At which strain along [100] under uniaxial stress does the transverse strain of TiNbSi4 (F222) come to 0.250 %, within a tolerance of 0.020 %? This is established through calculations with PBEsol using VASP. For this purpose, computations are limited to the values -1.6, -0.8, +0.8 and +1.6 %.

The search begins at +0.8 %, where the result is -0.112 %. It is known that a crystal that is stretched in one direction usually shrinks across it. As the value at this stage is too low, the search proceeds to -0.8 %, which gives 0.123 %. Drawing a straight line through the two most recent runs gives an estimate of about -1.66 %. Of the available settings, -1.6 % lies nearest, and the run there gives 0.248 %. With this result the target of 0.250 % is met within the tolerance, and the search is complete.

All of the runs are collected below, in the sequence in which they were made.

```
strain (%),transverse strain (%)
0.8,-0.112
-0.8,0.123
-1.6,0.248
```